This section determines the pressure at which Zr2Ni (I4/mcm) attains a lattice parameter c of 5.205 Å, with a tolerance of 0.005 Å. All runs use PET-MAD-S 1.6 in UPET 0.3.1. Calculations can be run only at the settings 0, 1.5, 3 and 4.5 GPa.

At 0 GPa, the calculation yields 5.246 Å.

The current value is too high. Since pressure usually shortens the lattice parameters, the setting should move accordingly. The next run uses 3 GPa. Its value is 5.183 Å.

A linear estimate from the last two runs puts the target near 2.0 GPa. We run at 1.5 GPa, the closest available setting, and obtain 5.208 Å.

With this result the target is met within the tolerance. In total the search took three runs.